The task is to find which of 13 crystals that contain tantalum has a mean nearest-neighbour distance of 2.236 Å, within 0.030 Å. The mean nearest-neighbour distance is calculated for one candidate at a time with SevenNet-l3i5 in SevenNet 0.13.0.

The table below gives the known mean atomic mass of every candidate.

| candidate | structure | mean atomic mass (u) |
|---|---|---|
| Zr2HfTaMo2 | Imm2 | 122.3 |
| Ba2TaBiO6 | C2/m | 76.1 |
| TaO2 | I4_1/amd | 71.0 |
| ZrTaC2 | P4/nmm | 74.0 |
| TiTa2Cr2C5 | I4/mmm | 57.4 |
| LaTiTaO6 | P312 | 51.5 |
| TaCo2Ir | P4/mmm | 122.8 |
| Y3TaO7 | Cmmm | 50.9 |
| LuTaSi2O8 | I-4m2 | 45.0 |
| Ta2Nb4HgSn | Pm | 131.6 |
| TaAl2 | P6/mmm | 78.3 |
| Ta3NbO10 | Amm2 | 56.8 |
| Ta3NbC4 | Pmmm | 85.5 |

Within crystals that contain tantalum, earlier results associate a higher mean atomic mass mostly with a larger mean nearest-neighbour distance, which guides the choice.

1. The first calculation, for TaO2, gives 2.029 Å.
2. The result is too low. The next candidate therefore has a higher mean atomic mass: Ta3NbC4, at 85.5 u, which gives 2.235 Å.

With this result the target of 2.236 Å is met within the tolerance, and the search among the crystals ends here.